We sought the pressure at which the density of RbCl (rock salt) reaches 3.16 g/cm³ within 0.01 g/cm³, using PET-OMAD-S calculations in UPET 0.3.1. Calculations are available only at the following settings: 0, 0.5, 1 and 2 GPa.

An initial calculation at 0.5 GPa yields 2.95 g/cm³. Because pressure raises the density, a value that is too low indicates on which side the target lies. The next run was therefore made at 1 GPa and yielded 3.03 g/cm³.

From a linear estimate based on the last two runs, the target should be reached near 1.81 GPa. The run at 2 GPa, the nearest available setting, gives 3.16 g/cm³. This lies within the tolerance of the target value, and the search therefore stops here.